At what share of Zn replaced by Mg does the band gap of ZnTe (zinc blende) reach 1.466 eV, within 0.040 eV? Calculations with PBEsol in GPAW answer this question. Runs are possible at 0, 25, 50, 75 and 100 % and at no other setting.

At 25 %, the calculation yields 1.350 eV.
The value falls short of the target. To learn the direction, we try 75 %, which gives 1.858 eV.
The runs at 25 % and 75 % lie on either side of the target. We therefore calculate at 50 %, obtaining 1.550 eV.
The search therefore finds no suitable setting. The target of 1.466 eV lies between the results of the adjacent settings 25 % and 50 %. Both lie outside the tolerance. The closer one is 50 %, which yields 1.550 eV. Interpolating linearly between the two gives about 39 %.